Which of 9 crystals of space group P-4m2 that contain phosphorus comes to an estimated Vickers hardness of 6.9 GPa, within 0.2 GPa, was determined through successive PBEsol calculations in VASP 6.6.1, one candidate per run.

The formation energy of each candidate is known from earlier calculations and is listed in the following table.

| candidate | formation energy (eV/atom) |
|---|---|
| In2AsP | -0.19 |
| In4AsP3 | -0.20 |
| In3AsP2 | -0.19 |
| Ga2AsP | -0.35 |
| Al2PN | -0.76 |
| In4SbAsP2 | -0.14 |
| Al2AsP | -0.50 |
| Ga4AsP3 | -0.37 |
| B2AsP | -0.22 |

Earlier results for crystals of space group P-4m2 that contain phosphorus show that those with a higher formation energy mostly have a lower estimated Vickers hardness, and this trend guided the choice.

Starting with In4SbAsP2, the calculation gives an estimated Vickers hardness of 3.9 GPa. This is too low, so a crystal with a lower formation energy is taken next: B2AsP, with a formation energy of -0.22 eV/atom. It gives 21.7 GPa. The result lies above the target, and the search moves to a higher formation energy. For In3AsP2 (-0.19 eV/atom) the calculation yields 4.6 GPa. As the value is below the target, In4AsP3 is chosen next for its lower formation energy of -0.20 eV/atom, and it gives 4.7 GPa. The search ended without a match. Taken together, the results and the rule that guided the search place the sought crystal at a formation energy between -0.22 eV/atom and -0.20 eV/atom, yet none of the remaining candidates falls within that interval. The closest value obtained was that of In4AsP3, at 4.7 GPa.